Calculations with MACE-MPA-0 in MACE are used to find which of 12 crystals of space group I4/mmm that contain oxygen reaches a bulk modulus of 156.0 GPa, within 4.0 GPa. We go through the candidates one by one. We start from values found in earlier calculations. The following table gives the volume per atom for each candidate.

```
candidate	volume per atom (Å³)
Zr3Hf2O10	11.217
K5NaAu2O2	27.596
Ti2N2O	14.480
Ba4ZrTiSn2O12	14.414
Y2AgO4	13.679
Sr3Rh2O7	13.603
Ba4BiSb2AsO12	15.458
Ba4NbRuPb2O12	15.550
Ca8Sb4H2O	24.399
Mg4ZnO5	9.765
Y2PdO4	13.397
Na5Au3O4	16.581
```

We can make use of earlier results for crystals of space group I4/mmm that contain oxygen. In those, the volume per atom and the bulk modulus mostly move in opposite directions, so a larger volume per atom points to a lower bulk modulus. First in line is Ti2N2O. The calculated bulk modulus is 148.3 GPa. The result falls short of the target. So we look for a smaller volume per atom and take Y2AgO4, with 13.679 Å³. Its result is 145.9 GPa. For Y2AgO4 the value went the wrong way, although the rule of thumb said otherwise. The volume per atom alone does not decide the outcome, and we continue. We are below the target, so the next crystal should have a smaller volume per atom. Y2PdO4 fits, with 13.397 Å³, and gives 153.3 GPa. This crystal meets the target of 156.0 GPa. The search took three runs.